This section finds the share of Rb replaced by Cs that gives RbBr (rock salt) a mean nearest-neighbour distance of 3.474 Å, within 0.009 Å. All runs used PBEsol as implemented in Quantum ESPRESSO 7.5. Only 0, 25, 50, 75 and 100 % are available as settings for the runs.

The first run, at 75 %, gives 3.559 Å. Too high. The next run, at 25 %, shows which way to go: it gives 3.473 Å. The result is close enough to 3.474 Å, so no further runs were needed.